Calculations with vdW-DF-cx in SIESTA 5.4.2 were used to find the biaxial strain in the (11-20) plane at which Ge3Sn (P3m1) has a density of 5.11 g/cm³, within 0.01 g/cm³. Calculations are available only at 0, +0.5, +1 and +1.5 %.

The initial run at 0 % resulted in 5.23 g/cm³. So far the result is too high. It is known that stretching a crystal usually lowers its density. The search therefore moves to +1 %. There the value is 5.15 g/cm³.

From the last two runs, a linear estimate puts the target at about +1.50 %. The run at the nearest setting, +1.5 %, yielded 5.11 g/cm³. This meets the tolerance. In total, the search required three runs.

The following table summarizes every run in the sequence in which it was carried out.

| strain (%) | density (g/cm³) |
|---|---|
| 0 | 5.23 |
| 1 | 5.15 |
| 1.5 | 5.11 |